To find the strain along [001] under uniaxial stress giving GaInCu2O4 (C2/m) a volume per atom of 12.33 Å³ (tolerance 0.01 Å³), a series of PET-OMAD-S calculations was carried out in UPET. Calculations are available only at -2, -1, 0, +1 and +2 %.

The first run, at −2 %, gives 12.15 Å³. At this stage the result is too low. It is known that stretching a crystal usually gives it more volume, so the search moved to 0 %, which gave 12.27 Å³.

A linear estimate from the last two runs puts the target at roughly +1.0 %. The closest setting available is +1 %, and it gives 12.33 Å³. As this is within the tolerance around the target, the search ends.